At which share of Sb replaced by As does the lattice parameter a of Al3GaSb4 (P-43m) reach 5.6715 Å, within 0.0200 Å? We answer this with PET-MAD-S 1.6 calculations in UPET 0.3.1. We can run calculations at 0, 25, 50, 75 and 100 %, and at no other settings.

At 0 %, the starting point, the result is 6.1740 Å. With the first run already at an end of the range and its value too high, there was just one direction left to go. Moving that way to 25 % gave 6.0496 Å. That moved toward the target without reaching it, so the next run goes further, to 50 %, and gives 5.9273 Å. The step helped, though not enough. Continuing to 75 % gives 5.8056 Å. The last step went the right way but not far enough, so we continue to 100 %. It gives 5.6795 Å. Since this lies within the tolerance, no further runs are needed.